### Determination of the share of S replaced by P that gives ZnS (wurtzite) a prescribed maximum gap near the Fermi level

Calculations with PBE in VASP 6.6.1 are used to find the share of S replaced by P at which the maximum gap near the Fermi level of ZnS (wurtzite) comes to 1.0 eV, allowing a deviation of 0.1 eV. Only the settings 0, 5.56, 12.5 and 25 % are accessible to calculation.

A first calculation at 5.56 % yields 1.9 eV. This is too high. Since a single run does not show in which direction to proceed, a second run is made at 0 %. It gives 2.1 eV. Drawing a straight line through the two most recent results, one expects the target at roughly 30.6 %. At 25 %, the nearest setting to this, the value is 1.1 eV. This result agrees with the target of 1.0 eV within the tolerance, and the search ends after three runs.